The question addressed here is what pressure gives GaInTeSe2 (R3m) a volume per atom of 23.5 Å³, within 0.1 Å³. It is answered by a sequence of LDA calculations in CP2K. Calculations are available only at the following settings: 0, 1, 2 and 3 GPa.

A first calculation at 2 GPa returns 23.1 Å³.

So far the result is too low. It is known that pressure lowers the volume per atom. The search therefore moves to 1 GPa, which yields 23.5 Å³.

This lies within the tolerance around the target of 23.5 Å³, and the search ends after two runs.